**Search among crystals that contain scandium for a chosen effective hole mass**

This entry searches 10 crystals that contain scandium for an effective hole mass of 1.861 mₑ, within 0.030 mₑ. Each candidate is calculated in turn with PBE in Quantum ESPRESSO. Earlier calculations provide these values of the band gap:

| candidate | structure | band gap (eV) |
|---|---|---|
| Y2Sc4AlInN8 | P-1 | 0.68 |
| MgSc2SiO6 | P-6m2 | 2.18 |
| Cs2KScH6 | Fm-3m | 2.85 |
| Y2Sc4Al3GaIn2N12 | C2 | 1.65 |
| ScGaSb2Te5Se | Pm | 0.45 |
| YSc2In2N5 | R-3m | 1.34 |
| Sc2In3N5 | R-3m | 1.29 |
| Sc4InN5 | R-3m | 0.50 |
| ScPtSb | half-Heusler | 0.64 |
| ScAl2InN4 | P3m1 | 1.62 |

Earlier results for crystals that contain scandium show that a larger band gap mostly goes with a larger effective hole mass. This guides the choice of candidates. The search starts with Sc4InN5. The result is 0.398 mₑ. This is too low. A crystal with a larger band gap is next: MgSc2SiO6, with 2.18 eV. It gives 1.840 mₑ. This crystal is the one sought. The search ends.